A search among films with (100) faces for a given ionisation energy: progress report

The question is which of 10 films with (100) faces has an ionisation energy of 5.6 eV, within 0.2 eV. We calculate the ionisation energy with HSE06@PBE in GPAW, one candidate at a time. We did not relax the structures with the same method. They had been relaxed with PBE before these calculations.

Previous calculations supply the band gap of each candidate. They are summarised in the following table.

```
candidate       crystal structure                   film  band gap (eV)
SiO2(100)                  rutile                  6.4 Å          6.494
Zn2CdS3(100)                I-4m2                  7.9 Å          2.966
HfO2(100)                  Pca2_1                 10.6 Å          5.922
YInN2(100)                 P4/nmm                  6.9 Å          1.109
Zn4CdSe4S(100)               Imm2                  6.1 Å          2.749
HgWTeO6(100)              P-42_1m                  8.0 Å          3.725
ZrO2(100)                       –  7 Å, O at the surface          5.450
AlGaO3(100)                  C2/m                 17.7 Å          4.764
KMgSb(100)                 P4/nmm                 14.5 Å          1.553
PbSbBrO2(100)                I4mm                  3.9 Å          3.524
```

Within films with (100) faces, earlier results link a larger band gap to a higher ionisation energy in most cases. This relation shapes the choice of candidates. We started with HgWTeO6(100), which gives 8.6 eV. The target lies lower, so we went to a crystal with a smaller band gap: KMgSb(100), at 1.553 eV, which gives 4.0 eV. From a linear estimate through the last two points, the target corresponds to a band gap near 2.308 eV. The closest candidate left is Zn4CdSe4S(100), at 2.749 eV, which yields 6.5 eV. The search has ended without a match. Taken together, the results so far and the rule that guided the search place the wanted crystal at band gap between 1.553 eV and 2.749 eV, but none of the untried candidates falls in that range. The nearest result came from Zn4CdSe4S(100), at 6.5 eV.